Finding the biaxial strain in the (0001) plane at which GaInSb2 (P3m1) reaches a chosen volume per atom

This part asks at which biaxial strain in the (0001) plane the volume per atom of GaInSb2 (P3m1) comes to 32.3 Å³, with a tolerance of 0.1 Å³. To answer this, calculations were run with PET-OMat-S in UPET. Calculations can only be carried out at the following settings: -3, -2, -1 and 0 %.

A first run is made at -3 %, and it gives 31.9 Å³.
Because stretching a crystal usually gives it more volume, and the value at this point is too low, it makes sense to move to -1 %. This run gave 32.9 Å³.
Following a straight line through the last two points, the target should be reached at about -2.2 %. At -2 %, the closest setting available, the result is 32.3 Å³.
The result is within the tolerance, so the search is complete after three runs.